**Searching crystals that contain palladium for a target maximum atomic spin moment**

Among 10 crystals that contain palladium, we want the one that reaches a maximum atomic spin moment of 0.73 μB, within 0.09 μB. We compute the maximum atomic spin moment with PBEsol in GPAW 26.7.0, one crystal after another. We know the mean nearest-neighbour distance of every candidate from earlier calculations. The table shows them.

```
candidate	mean nearest-neighbour distance (Å)
Fe5Co3Pd2 (P4/mmm)	2.49
FeCo2Pd (P2/m)	2.55
LaFePdGe2 (F222)	2.62
Fe2PdRu (P4/mmm)	2.55
CoPdB (Ima2)	2.11
Ni3Pd2 (Immm)	2.47
FeCoPdPt (Pmmm)	2.64
FeCoNi5Pd (P4/mmm)	2.47
MnNiPdPt (Pmmm)	2.64
Co2Pd (CdI2 type)	2.47
```

We lean on a trend from earlier results. In crystals that contain palladium, the ones with a larger mean nearest-neighbour distance mostly show a larger maximum atomic spin moment, and that tells us where to look. We begin with Co2Pd and get 1.80 μB. Too high. We move to a smaller mean nearest-neighbour distance and take CoPdB, whose mean nearest-neighbour distance is 2.11 Å. It gives 0.69 μB. So this is the crystal we are looking for, and we stop after two runs.